Target: a minimum direct gap of 3.696 eV for Al5GaN6 (P31m), within 0.006 eV. The strain along [0001] under uniaxial stress is varied, and each run is calculated with PBEsol in VASP 6.6.1. Only the settings -4.5, -3, -1.5 and 0 % are accessible to the calculations.

We start at -3 % and obtain 3.649 eV. The result falls short of the target, but one run cannot show the direction. A second run, at 0 %, yields 3.716 eV. By linear estimate from the last two runs, the target lies at about -0.9 %. The run at -1.5 %, the nearest setting available, gives 3.693 eV. The result meets the target of 3.696 eV within tolerance, so the search stops here, after three runs.